We used VASP with r2SCAN to work out which biaxial strain in the (110) plane gave BaCu2O2 (I4_1/amd) a mean nearest-neighbour distance of 1.981 Å, allowing 0.003 Å either way. Only the settings -3, -1.5, 0, +1.5 and +3 % are admissible for the calculations.

To begin with we ran at -3 %, and the result was 1.967 Å.

Since stretching a crystal usually moves its atoms apart, and our value was too low, we went to 0 % next. It came out at 1.992 Å.

Joining the last two results with a straight line pointed to about -1.3 % for the target. The run at -1.5 %, the nearest available setting, gave 1.979 Å.

This result was close enough to the target of 1.981 Å, and the search ended after three runs.

Here are all the runs we just went through, in the order we did them.

| strain (%) | mean nearest-neighbour distance (Å) |
|---|---|
| -3 | 1.967 |
| 0 | 1.992 |
| -1.5 | 1.979 |